For GeSnO4 (Cmmm), the biaxial strain in the (001) plane is varied until the calculated minimum direct gap equals 2.255 eV within 0.020 eV. All runs use HSE06@PBE in GPAW 26.7.0. Structural relaxation was done separately, with PBE, before the properties were calculated. Calculations are available only at the settings -2, -1, 0, +1 and +2 %.

The initial run is made at 0 % and gives 2.346 eV. A second point is needed, as the value is too high but one run cannot show which way to go. At +1 %, the result is 2.248 eV. The result falls within the tolerance, which ends the search after two runs. Between the runs, an interpolated estimate gives about +0.93 % as the setting for exactly 2.255 eV.